The question considered here is which of 12 lithium-doped crystals has a change in volume per atom of -2.9 %, within 0.1 %. The change in volume per atom is calculated for one candidate at a time with PBE in Quantum ESPRESSO.

For each of the candidates, the distance to the site's neighbours is already known from previous calculations and is shown below.

```
candidate   crystal structure                      defect  mean distance to neighbours (Å)
Cs2NaInF6               Fm-3m  Li-doped, cell of 40 atoms                           2.4601
Zn5CdO6                  P3m1  Li-doped, cell of 36 atoms                           2.0265
Cu3AgO2                  R-3m  Li-doped, cell of 24 atoms                           1.8253
ZrTi2Pb3O9               P4mm  Li-doped, cell of 30 atoms                           2.0494
CdSiO3                    R32  Li-doped, cell of 40 atoms                           1.9004
TlCu2Te2               I4/mmm  Li-doped, cell of 25 atoms                           2.8035
MgZn3O4                 Pm-3m  Li-doped, cell of 32 atoms                           2.1795
Ag                        fcc  Li-doped, cell of 27 atoms                           2.9074
Nb3Au                   Pm-3n  Li-doped, cell of 32 atoms                           2.8715
HgCdTe2                   R3m  Li-doped, cell of 28 atoms                           2.7522
NaV2O4                   P2/m  Li-doped, cell of 28 atoms                           2.3888
InAu                   P4/mmm  Li-doped, cell of 32 atoms                           3.0428
```

Earlier results for lithium-doped crystals show that those with a larger distance to the site's neighbours mostly have a larger change in volume per atom. This guides the choice of candidates.

Starting with Li-doped CdSiO3, one obtains a change in volume per atom of -1.9 %. This is too high, so a crystal with a smaller distance to the site's neighbours is taken next: Li-doped Cu3AgO2, whose distance to the site's neighbours is 1.8253 Å. It gives -2.9 %. This crystal therefore meets the requirement, and the search ends.